Finding the biaxial strain in the (001) plane at which ZrTiO4 (I-4m2) reaches a target band gap

Using WC in Quantum ESPRESSO, we search for the biaxial strain in the (001) plane at which the band gap of ZrTiO4 (I-4m2) equals 2.016 eV to within 0.010 eV. Here the choice is limited: a run can be performed at 0, +1.5, +3 and +4.5 %, and at no other setting.

At +4.5 %, the first calculation gives a value of 1.942 eV.

A value that is too low at an end of the range tells us which way to go, since settings exist on one side only. The next step is +3 %, and this run gives 2.021 eV.

The result therefore lies close enough to the target of 2.016 eV, and we stop after two runs.

By interpolation between the runs, we can place the exact value of 2.016 eV at roughly +3.09 %.